The question is which pressure brings the lattice parameter a of RbPbBr3 (cubic perovskite) to 5.6903 Å, within 0.0200 Å. Calculations with PBE in Quantum ESPRESSO 7.5 answer it. The available settings are 0, 2, 4 and 6 GPa. No others can be run.

The search starts at 0 GPa. The result is 5.9843 Å.

So far the result is too high. Since pressure usually shortens the lattice parameters, the next setting is 4 GPa. It gave 5.6920 Å. The result lies within the tolerance. No further runs are needed.